Suppose a mean nearest-neighbour distance of 2.125 Å is required, within 0.030 Å. Which of 14 crystals of three elements provides it? We calculate candidates one at a time, using UPET with PET-OMat-S+D3(BJ). The mean atomic mass of each candidate is already known and listed below.

```json
[
  {"candidate": "InPS4 (I-4)", "mean atomic mass (u)": 45.7},
  {"candidate": "GaCuI4 (C2/m)", "mean atomic mass (u)": 106.8},
  {"candidate": "ScB5N6 (P-62m)", "mean atomic mass (u)": 15.3},
  {"candidate": "SnPbAs2 (R3m)", "mean atomic mass (u)": 118.9},
  {"candidate": "CsZnAs (P-6m2)", "mean atomic mass (u)": 91.1},
  {"candidate": "LiBS2 (I-42d)", "mean atomic mass (u)": 20.5},
  {"candidate": "ZrPt3S8 (P-3m1)", "mean atomic mass (u)": 77.7},
  {"candidate": "AlAgS2 (I-42d)", "mean atomic mass (u)": 49.7},
  {"candidate": "Sn3Se2S4 (P-1)", "mean atomic mass (u)": 71.4},
  {"candidate": "ZnHgO2 (P3m1)", "mean atomic mass (u)": 74.5},
  {"candidate": "WMoSe4 (Pmma)", "mean atomic mass (u)": 99.3},
  {"candidate": "Cd3Te2Se (P3m1)", "mean atomic mass (u)": 111.9},
  {"candidate": "HfSn2S6 (P-3m1)", "mean atomic mass (u)": 67.6},
  {"candidate": "Cs5Sr2Bi3 (I4/mmm)", "mean atomic mass (u)": 146.7}
]
```

Among crystals of three elements, earlier results show that the mean nearest-neighbour distance is mostly larger where the mean atomic mass is higher. This rule guides the search. To start, we take LiBS2, which gives 2.039 Å. As the value falls short of the target, the next candidate should have a higher mean atomic mass. This is InPS4, at 45.7 u, which gives 2.127 Å. The search ends with InPS4 at 2.127 Å, after two runs.